At what strain along [110] under uniaxial stress does CaTiO3 (I4/mcm) reach a minimum direct gap of 2.27 eV, to within 0.01 eV? Calculations with SOGGA11 in VASP can settle this. You can't pick an arbitrary value here. Runs are possible only at -1.5, -0.75, 0, +0.75 and +1.5 %.

The run at 0 % is the starting point, and it yields 2.31 eV.
Too high, but a single run doesn't show the trend. A second run at -0.75 % gives 2.33 eV.
A straight line through the last two runs reaches the target at about +1.50 %. The nearest available setting is +1.5 %, which gives 2.27 eV.
That is within the tolerance, so the search stops here.